Task: find the biaxial strain in the (001) plane at which the volume per atom of ReMoTe2S2 (Imm2) reaches 21.16 Å³, within 0.03 Å³. Calculations with PET-OMAD-S in UPET 0.3.1 answer this. The available settings are -1, 0, +1 and +2 %, and nothing in between can be run.

The first run, at 0 %, gives 21.39 Å³.

Current value: too high. It is known that stretching a crystal usually gives it more volume. Accordingly, −1 % comes next and gives 21.18 Å³.

Close enough to 21.16 Å³. The search stops after two runs.